We seek the pressure for which the calculated lattice parameter c of LuScSi2O7 (C2) equals 4.62 Å within 0.01 Å. All runs use vdW-DF-cx in SIESTA 5.4.2. Runs can be carried out at 0, 2, 4 and 8 GPa, and at no other setting.

A first calculation at 0 GPa gives 4.69 Å. So far the value is too high. It is known that pressure usually shortens the lattice parameters. The search therefore moves to 4 GPa, with the result 4.65 Å.

A straight line through the last two points puts the target near 7.0 GPa. We run at 8 GPa, the nearest available setting, and obtain 4.62 Å. The run at 8 GPa gives 4.62 Å, close enough to 4.62 Å. The search ends here after three runs.